### Search over strain along [100] under uniaxial stress for the transverse strain of NiWMo2 (Cmm2)

Calculations with PBEsol in GPAW determine the strain along [100] under uniaxial stress at which the transverse strain of NiWMo2 (Cmm2) comes to −0.60 %, within 0.06 %. The available settings are limited to -1.6, -0.8, +0.8 and +1.6 %.

The first run, at +0.8 %, gives −0.32 %. So far the value was too high. The next setting, +1.6 %, lies on the side indicated by the fact that a crystal that is stretched in one direction usually shrinks across it. Its result was −0.64 %.

This meets the target of −0.60 % within the tolerance, and the search stops after two runs. Interpolation between the results gives about +1.500 % for exactly −0.60 %.